This experiment searches 13 crystals that contain ruthenium for a mean nearest-neighbour distance of 2.71 Å, with a tolerance of 0.03 Å. The mean nearest-neighbour distance of each candidate is obtained separately with r2SCAN in VASP. Known mean atomic mass of the candidates:

| candidate | mean atomic mass (u) |
|---|---|
| HfRuTe (half-Heusler) | 135.72 |
| Sc3Ru2 (P6_3/m) | 67.40 |
| CoNi2RuSi8 (R-3m) | 41.84 |
| Lu3Ru2 (P6_3/m) | 145.41 |
| LuRu3C (Pm-3m) | 98.04 |
| TaRu2 (P6_422) | 127.70 |
| FeRuSb2O6 (Cm) | 49.64 |
| Al8Cu2PtRu (C222) | 53.26 |
| Pd2Pt3RuSi3 (Amm2) | 109.27 |
| ZrPtRuSi2 (I-4m2) | 88.71 |
| Ba3Ru2O7 (I4/mmm) | 60.51 |
| TaRu (Imma) | 141.01 |
| IrRuO4 (I4_1md) | 59.55 |

Earlier work on crystals that contain ruthenium shows that a higher mean atomic mass is mostly found together with a larger mean nearest-neighbour distance, and this is used to direct the search.

The calculation of Al8Cu2PtRu, as first candidate, yields 2.54 Å.

Below target. Next: Sc3Ru2, higher mean atomic mass (67.40 u). Result: 2.64 Å.

Estimate (straight line through the last two results): mean atomic mass about 77.30 u. Nearest remaining: ZrPtRuSi2 (88.71 u). Result: 2.48 Å.

ZrPtRuSi2 does not follow the working rule: its result lies further from the target. The mean atomic mass cannot be the whole story, so the search proceeds. Since the value lies below the target, Pd2Pt3RuSi3 is chosen for its higher mean atomic mass of 109.27 u. Its result is 2.42 Å.

Against the rule of thumb, Pd2Pt3RuSi3 lies further from the target than before. The mean atomic mass evidently does not decide the matter alone, and the search goes on. Since the value lies below the target, Lu3Ru2 is chosen for its higher mean atomic mass of 145.41 u. Its result is 2.76 Å.

The last two results, taken on a straight line, point to a mean atomic mass of about 140.10 u. The next candidate is therefore TaRu (141.01 u), giving 2.69 Å.

This crystal meets the target of 2.71 Å, which concludes the search after six runs.